**Finding the biaxial strain in its plane that gives GaInSeS (single layer) the wanted maximum zone-centre phonon frequency without LO shift**

The question is simple to state: what biaxial strain in its plane gives GaInSeS (single layer) a maximum zone-centre phonon frequency without LO shift of 329 cm⁻¹, to within 1 cm⁻¹? Calculations with PBEsol in GPAW 26.7.0 provide the answer. The settings at which I am able to carry out runs are -1.5, -0.75, 0, +0.75 and +1.5 %.

At 0 % the calculation gives 318 cm⁻¹.

That is too low, and a single run does not tell me which way to go, so I make a second run at -1.5 %. It gives 330 cm⁻¹. That meets the target: at -1.5 % the value is 330 cm⁻¹.